The aim here is to find the biaxial strain in the (0001) plane at which CdTe (wurtzite) has a maximum zone-centre phonon frequency without LO shift of 155.54 cm⁻¹, within 0.50 cm⁻¹. The maximum zone-centre phonon frequency without LO shift was calculated with WC in SIESTA. Runs could be performed only at -0.8, 0, +0.8 and +1.6 %.

A first run at -0.8 % gives 158.39 cm⁻¹. Because the first run was made at an extreme setting and its value came out too high, the search can move in one direction only. With 0 %, the result is 155.64 cm⁻¹. That result lies within the tolerance, so the search stops after two runs.